A density of states near the Fermi level of 0.14 states/eV per atom, within 0.01 states/eV per atom, is sought among 10 crystals of space group P3m1. Candidates are calculated one after another with PBEsol in the unnamed plane-wave code. The following table shows the volume per atom for each candidate, taken from earlier calculations.

```
candidate   volume per atom (Å³)
HfTi3Al2C2                 14.32
Ga3AsN2                    14.65
InBSb2                     25.25
LiNiSO                     11.08
AlIn3PN3                   16.22
Zr2TaSiC4                  14.04
Si7Sn                      21.55
Zn4As2S                    22.62
Ta2NbCN2                   10.83
ZrHf2CN2                   11.86
```

For crystals of space group P3m1, earlier results link a larger volume per atom with a lower density of states near the Fermi level in most cases. The choice of the next candidate followed this rule. The search begins with Ta2NbCN2, which gives 0.40 states/eV per atom. The result is too high. The next crystal, Si7Sn, has a larger volume per atom of 21.55 Å³. It yields 0.10 states/eV per atom. The result is too low. The next crystal, AlIn3PN3, has a smaller volume per atom of 16.22 Å³. It yields 0.10 states/eV per atom. The value is too low. The search moves to a smaller volume per atom. Ga3AsN2, with 14.65 Å³, gives 0.14 states/eV per atom. This crystal is the one sought. The search needed four runs in total.